Here we look for a crystal with an ionisation energy of 5.18 eV, within 0.04 eV, among 10 films with (11-20) faces. One candidate at a time is calculated with PBEsol+D3(BJ) using GPAW. Before these calculations, the crystal structures had been relaxed with r2SCAN. Here is the band gap of every candidate, taken from earlier calculations:

| candidate | crystal structure | film | band gap (eV) |
|---|---|---|---|
| Al2SbAs(11-20) | R3m | 10.5 Å | 0.533 |
| Ga2AsP(11-20) | R3m | 7.8 Å | 1.139 |
| ZnBeCdSe3(11-20) | P3m1 | 5.9 Å | 1.996 |
| Zn3SeS2(11-20) | P3m1 | 7.7 Å | 2.218 |
| In2SbAs(11-20) | R3m | 8.9 Å | 0.713 |
| InP(11-20) | wurtzite | 8.4 Å | 1.453 |
| AlBN2(11-20) | P3m1 | 8.6 Å | 2.796 |
| InAs(11-20) | wurtzite | 4.3 Å | 1.775 |
| GePb2C(11-20) | R3m | 4.0 Å | 0.496 |
| MgBeSe2(11-20) | P3m1 | 11.6 Å | 2.854 |

Among films with (11-20) faces, those with a larger band gap have mostly shown a higher ionisation energy in earlier results. That rule guides the choice here.

We begin with GePb2C(11-20). Its calculated ionisation energy is 4.48 eV.

This is too low, so a crystal with a larger band gap is taken next: InAs(11-20), with 1.775 eV. It gives 5.35 eV.

Using a straight line through the two latest results, the estimate is a band gap of about 1.525 eV. Of the candidates left, InP(11-20) (1.453 eV) is closest, and its result is 5.40 eV.

This time the rule of thumb did not hold: InP(11-20) took us further from the target. Clearly the band gap is not the only factor, so we go on. Because the result is too high, we choose Ga2AsP(11-20), whose band gap of 1.139 eV is smaller. Its result is 5.15 eV.

This is the crystal we were looking for, so the search is finished.